The task is to find a biaxial strain in the (001) plane for CoRu7 (Pmmm). At that biaxial strain in the (001) plane, the volume per atom should be 13.782 Å³, within 0.020 Å³. Calculations with PBE in VASP 6.6.1 answer this. The settings at which a calculation may be performed are restricted to 0, +0.8, +1.6 and +2.4 %.

The search begins at 0 %. There the value is 13.465 Å³.

So far the result was too low. It is known that stretching a crystal usually gives it more volume. That pointed to +0.8 % as the next setting. The run gave 13.622 Å³.

The last two runs give a straight line. That line hits the target at roughly +1.62 %. So the next run is at +1.6 %. It yields 13.781 Å³.

The target is met within the tolerance. That ends the search after three runs.